We require the strain along [111] under uniaxial stress that brings the uniaxial stress of Si (diamond) to -3.60 GPa (tolerance 0.40 GPa). Runs were made with GPAW at the LDA level. The settings that can be calculated are -2, -1, +1 and +2 %. Values in between cannot be run.

At +1 % the result is 1.79 GPa. With the current result too high, the search moves to -1 %, because more stretching needs more tensile stress. The new value is -1.80 GPa. On a linear estimate the target lies at roughly -2.0 %, so the next run was at -2 %. It gives -3.63 GPa. The value falls within tolerance, which concludes the search after three runs.